The question is at which pressure the volume per atom of WMoO6 (P4/mmm) reaches 13.64 Å³, to within 0.04 Å³. Calculations with UPET at the PET-OMat-S level are used to answer it. Calculations are, however, available only at 0, 4, 8 and 12 GPa, so the answer must be drawn from these settings alone.

The calculation at 0 GPa returns 14.13 Å³. It is known that pressure lowers the volume per atom. As the result obtained so far is too high, the search moves accordingly to 4 GPa, where the value is 13.87 Å³.

Drawing a straight line through the two most recent results, one expects the target at roughly 7.5 GPa. At 8 GPa, the nearest available setting, the value is 13.63 Å³. The result lies within the tolerance, so no further runs are needed.